This record follows a search through 10 crystals that contain arsenic for a minimum direct gap of 3.29 eV, within 0.04 eV. Each candidate is calculated in turn with RPBE+D3, using GPAW. All crystal structures were first relaxed with PBE, and the calculations were then done on those structures.

Before the search, we already know the mean atomic mass of each candidate, as listed below.

| candidate | mean atomic mass (u) |
|---|---|
| Al2AsP (Cm) | 39.96 |
| Ga2AsP (Cm) | 61.34 |
| Al2SbAs (P-4m2) | 62.66 |
| Ba2ZnBiAs (Ima2) | 124.79 |
| Al3BAs2P2 (Pmm2) | 37.94 |
| K4BeAsP (R3m) | 38.76 |
| Al2InAs2P (Imm2) | 58.27 |
| Al3Ga3Sb2As4 (Cm) | 69.44 |
| Al2GaAsP2 (Imm2) | 43.43 |
| GaAsO4 (P3_121) | 34.77 |

Among crystals that contain arsenic, a higher mean atomic mass has mostly gone with a smaller minimum direct gap in earlier results. We use this to pick the next candidate.

We start with Al3BAs2P2. Its minimum direct gap is 0.82 eV. The value lies below the target. The next candidate, GaAsO4, has a lower mean atomic mass of 34.77 u and yields 3.30 eV. This is the crystal we were looking for, and the search ends here.